We have 12 crystals of space group Cmmm and want one with a band gap of 5.672 eV, within 0.200 eV. The band gap is calculated for one candidate at a time, with HSE06@PBE using GPAW 26.7.0. The crystal structures were relaxed beforehand with PBEsol, a different method from the one used for these values. The table below gives the known mean atomic mass of each candidate.

| candidate | mean atomic mass (u) |
|---|---|
| GeSn3O8 | 46.40 |
| ZrSiGe2O8 | 32.71 |
| SiGe3O8 | 31.16 |
| Na6ICl5 | 36.84 |
| ZrSiO4 | 30.55 |
| ZrGeO4 | 37.98 |
| KAl2AgF8 | 29.41 |
| ZrSnO4 | 45.66 |
| Ge3CO8 | 29.82 |
| Rb2YTe2F | 89.01 |
| AlAuF4 | 49.99 |
| LiAlF4 | 18.32 |

Since earlier results for crystals of space group Cmmm show that a higher mean atomic mass mostly goes with a smaller band gap, we can use the mean atomic mass to guide the choice.

The search starts with GeSn3O8, which gives 2.689 eV. As the value falls short of the target, a crystal with a lower mean atomic mass is chosen next. This is LiAlF4, at 18.32 u, and the result is 9.946 eV. A straight line through the last two results puts the target at a mean atomic mass of about 34.86 u. Of the remaining candidates, Na6ICl5 comes nearest, with 36.84 u, and gives 5.698 eV. Since the result lies within the tolerance of the target, this is the crystal we were searching for.